### Finding the pressure that gives ZrMoCN (R3m) a chosen Fermi velocity

The question here is at which pressure the Fermi velocity of ZrMoCN (R3m) reaches 4.946 ×10⁵ m/s, to within 0.020 ×10⁵ m/s. We answer it with LDA calculations in CP2K. The structures themselves come from an earlier relaxation with r2SCAN, not from the method used for the properties. Keep in mind that the search is limited to the settings 0, 3, 6 and 12 GPa, because runs can only be carried out at these.

Our first calculation is at 3 GPa. The result is 4.984 ×10⁵ m/s. We are above the target. To learn which way to go, we need a second run, and at 0 GPa it gives 4.906 ×10⁵ m/s. We were not able to reach the target within the tolerance. It lies between the results for 0 GPa and 3 GPa, two neighbouring settings, and no setting exists between them. The best we can report is 3 GPa, with 4.984 ×10⁵ m/s. A linear estimate places the target of 4.946 ×10⁵ m/s at about 1.5 GPa.